Among 15 crystals that contain tin, the crystal with a volume per atom of 20.3 Å³, within 1.0 Å³, was searched for by calculating candidates individually with PBE in CP2K 2026.2. Below, the candidates are listed together with their previously known mean atomic mass.

| candidate | structure | mean atomic mass (u) |
|---|---|---|
| Si2GeSnO8 | Cmm2 | 31.3 |
| Sr2TiSnO6 | Fm-3m | 43.8 |
| Si5Sn | R32 | 43.2 |
| Si4GeSnN8 | Pm | 29.7 |
| SiSnC2 | I-42d | 42.7 |
| Si3Sn | Fmm2 | 50.7 |
| Rb2SrSnBr6 | P2_1/c | 85.7 |
| Sr3Ti2SnO9 | Cmmm | 41.4 |
| FeCu2SnS4 | I-42m | 53.7 |
| Ge3Sn3N8 | Pm | 49.0 |
| GeSnPb2 | P3m1 | 151.4 |
| MgSnPb4Te6 | P-3m1 | 144.8 |
| MgCd2Ag4Sn | R-3m | 99.9 |
| Sr3Nb2SnO9 | P4/mmm | 47.4 |
| SnPb2S4 | Ama2 | 94.5 |

In previous work on crystals that contain tin, crystals with a higher mean atomic mass were found for the most part to have a larger volume per atom. This observation informed the order in which candidates were examined. We began with SnPb2S4, for which the volume per atom was calculated to be 28.1 Å³. The result lies above the target. The next candidate, FeCu2SnS4, has a lower mean atomic mass (53.7 u) and gave 20.4 Å³. This crystal thus satisfies the target of 20.3 Å³ and concludes the search.